**Screening crystals that contain silicon by minimum direct gap**

Among 12 crystals that contain silicon, one with a minimum direct gap of 2.657 eV, within 0.100 eV, is sought. Each candidate gets a separate PBE calculation in VASP.

For each candidate, the volume per atom from earlier calculations is as follows:

```
candidate      structure  volume per atom (Å³)
SiSnSe4               P2                  30.1
Hf3SiO8             Immm                  11.5
MgZn3Si2Sn2N8         C2                  12.2
Na2Si2O5          P4/mmm                  10.0
SiSb2O7           P6_3/m                  15.2
SiGeSnSe6             Cc                  29.9
ScTaSi2O8          I-4m2                  10.6
SiSn                R-3m                  27.8
Mg2SiCO6             R32                  10.4
NiSi3P4            I-42m                  17.7
SiSn                 R3m                  27.9
BaAlSiH             P3m1                  21.1
```

The choice draws on earlier results for crystals that contain silicon: there, a larger volume per atom usually comes with a smaller minimum direct gap.

The first candidate is BaAlSiH, with a minimum direct gap of 1.178 eV. A smaller volume per atom should raise the result, so Hf3SiO8 (11.5 Å³) follows and gives 2.704 eV. This crystal is the one sought, and the search ends.